LuB2 (P6/mmm): choosing the thickness of a film with (11-20) faces to obtain a given mean nearest-neighbour distance

For LuB2 (P6/mmm), the aim is a mean nearest-neighbour distance of 2.0354 Å, within 0.0030 Å, and the quantity to be varied is the thickness of a film with (11-20) faces. The calculations were carried out at the MACE-MPA-0 level in MACE 0.3.16. Calculations are, however, available only at 6.4, 8, 9.6 and 11.3 Å, so the answer must be drawn from these settings alone.

At 6.4 Å, the calculation yields 1.9630 Å.

At the extreme setting tried first, the value came out too low. This leaves only the settings on one side of it, and of these 9.6 Å is the next to be tried, yielding 2.0354 Å. As this is within the tolerance of the target, the search is complete, having required two runs in all.